At which pressure does the mean nearest-neighbour distance of ScTiN2 (P4/mmm) reach 2.155 Å, within 0.002 Å? Calculations with PET-OMat-S in UPET answer this. Runs are possible at 0, 5, 10 and 15 GPa and at no other setting.

The search begins with a run at 0 GPa, which gives 2.185 Å. It is known that pressure usually brings the atoms closer together. Since the value so far is too high, this points the search toward 5 GPa, and that setting gives 2.170 Å. The linear estimate from the last two runs is about 10.0 GPa. The closest setting we can use is 10 GPa, and there the result is 2.156 Å. Since this value lies within the tolerance, no further run is needed.